## NiS (NiAs type): pressure for a specified Fermi velocity

The pressure that brings the Fermi velocity of NiS (NiAs type) to 3.72 ×10⁵ m/s ± 0.01 ×10⁵ m/s is sought, using PBEsol in Elk. The answer must come from runs at 0, 5, 10 and 15 GPa, since these are the only settings that can be computed.

The first run, at 15 GPa, gives 3.81 ×10⁵ m/s.

The first run already used a setting at the end of the range, and its value came out too high. That leaves only the settings on one side of it, so the next run uses 5 GPa. It gives 3.72 ×10⁵ m/s. This is close enough to 3.72 ×10⁵ m/s. The search is complete.